Finding the pressure that gives GaCuO2 (Cmc2_1) a desired mean nearest-neighbour distance

To find out which pressure gives GaCuO2 (Cmc2_1) a mean nearest-neighbour distance of 1.845 Å, within 0.001 Å, we carry out a series of LDA calculations in SIESTA. Calculations are available only at the following settings: 0, 2.5, 5, 7.5 and 10 GPa.

The search opens with a run at 0 GPa, which gives 1.872 Å. The value so far is too high. Since pressure usually brings the atoms closer together, the next setting to try is 5 GPa, which gives 1.857 Å.

A straight line through the last two runs reaches the target at about 9.0 GPa. The nearest available setting is 10 GPa, which gives 1.845 Å. This is within the tolerance, so the search ends here after three runs.